Which of the films that contain phosphorus has the wanted electron affinity

Aim: among 14 films that contain phosphorus, find one with an electron affinity of 3.2 eV, within 0.1 eV. Candidates are calculated one by one with PBEsol in Quantum ESPRESSO.

From earlier calculations, the candidates have the following band gaps:

```
candidate          crystal structure                     film  band gap (eV)
GaInAsP(11-20)                   R3m                    8.1 Å          1.160
Ga4InAs2P3(11-20)                R3m                    6.0 Å          0.312
BiPO4(001)                      Cmcm                    7.2 Å          4.005
Be3Si3SbP5(11-20)                  –  11 Å, Sb at the surface          0.204
BaNaP(10-10)                   P-62m                   13.6 Å          0.607
Al5As4P(100)                    Imm2                    8.0 Å          1.141
Ga2AsP(11-20)                    R3m                    5.9 Å          0.212
Al6SbAs3P2(10-10)               P31m                   18.1 Å          1.377
Al3Ga2AsP4(010)                   Cm                    3.9 Å          1.948
AlGa2As2P(010)                  Imm2                    4.0 Å          1.599
Al2AsP(110)                   Pmn2_1                    6.8 Å          1.619
Al4GaAs2P3(11-20)                R3m                    3.9 Å          1.934
Al3Ga2P5(010)                     Cm                    3.9 Å          2.008
GaBP2(11-20)                    P3m1                    3.5 Å          1.212
```

Since a larger band gap has mostly meant a smaller electron affinity for films that contain phosphorus in earlier results, the next candidate is picked by its band gap.

1. The first candidate, Al5As4P(100), gives 4.3 eV.
2. This is too high. The next candidate should have a larger band gap. Al3Ga2P5(010), at 2.008 eV, gives 3.9 eV.
3. To come down, the next choice is BiPO4(001), whose band gap of 4.005 eV is larger. It gives 3.2 eV.

This crystal is the one the search was looking for.